We want to find the share of Ge replaced by Si at which the bulk modulus of VMoGe4 (Cmme) comes to 150 GPa, to within 2 GPa, using PET-OMat-S calculations in UPET. The setup allows runs at 0, 25, 50, 87.5 and 100 % only, and nothing in between.

The first run, at 50 %, gives 162 GPa. The value is above the target. With only one point we cannot yet see the direction, so the next run was at 0 %, giving 145 GPa. The last two runs define a straight line that crosses the target at about 15 %. At 25 %, the closest setting we can use, the result is 151 GPa. This result is inside the tolerance, so the search is complete.

The following table gives every run from this report, listed in the order in which it was done.

```
share replaced (%)  bulk modulus (GPa)
50                                 162
0                                  145
25                                 151
```